### Finding the strain along a shortest lattice vector under uniaxial stress at which BiIO (single layer) reaches a set electron affinity

This search looks for the strain along a shortest lattice vector under uniaxial stress that gives BiIO (single layer) an electron affinity of 5.038 eV, within 0.008 eV. All runs use LDA in ABINIT. Calculations can be done for 0, +1, +2 and +3 % and for no other settings.

First setting 0 %. The value comes out as 4.881 eV. Run one was at an extreme setting. The value was below the target. Only one direction is left to search. +2 % was tried next. Result: 4.987 eV. By a straight line through the last two results, the target lies near +3.0 %. +3 % is the closest setting available. It yields 5.041 eV. The value is within the tolerance. The target was 5.038 eV. Runs made: three runs.